### Crystals of space group Cmmm screened by formation energy

Task: among 13 crystals of space group Cmmm, find one with a formation energy of −1.214 eV/atom, within 0.080 eV/atom. The formation energy is calculated one candidate at a time with PBE in VASP 6.6.1. Already at hand is the mean atomic mass of every candidate:

```
candidate,mean atomic mass (u)
Pr2In12Fe7Hg4,114.12
GaFe2B2,40.61
VCrO4,27.82
CaZn2Cu3,60.25
Ti4CN,36.25
Mg3ZnO4,25.29
VTeO,64.85
La11In9Co4,116.55
VInS2O2,43.65
FeSnF4,41.76
ZrHf2C3,80.71
BaSrAl8,44.08
HoNi2RhGe2,88.41
```

For crystals of space group Cmmm, a higher mean atomic mass has mostly come with a higher formation energy in earlier results, and the choice uses this.

A first run on FeSnF4 returns a formation energy of −2.037 eV/atom. The last result is below the target, so the search moves to a higher mean atomic mass. ZrHf2C3, with 80.71 u, gives −0.983 eV/atom. The last two points suggest, on a straight line, a mean atomic mass of about 72.17 u. With 64.85 u, VTeO is the closest remaining choice, giving −1.170 eV/atom. Done in three runs: this crystal is the one that was looked for.